Calculations with VASP at the PBEsol level are used to find the strain along [1-100] under uniaxial stress at which Y2PN (R-3m) has a uniaxial stress of 1.12 GPa ± 0.20 GPa. Runs exist for -1.6, -0.8, +0.8 and +1.6 % only. Other settings are not covered.

The search starts at −0.8 %, which gives −1.23 GPa. The current value is too low. Since more stretching needs more tensile stress, the next setting is +1.6 %, which gives 2.32 GPa.

From the last two points, a straight line predicts the target at about +0.79 %. Running at +0.8 %, the nearest available value, gives 1.18 GPa. The result matches 1.12 GPa within the tolerance. The search ends after three runs.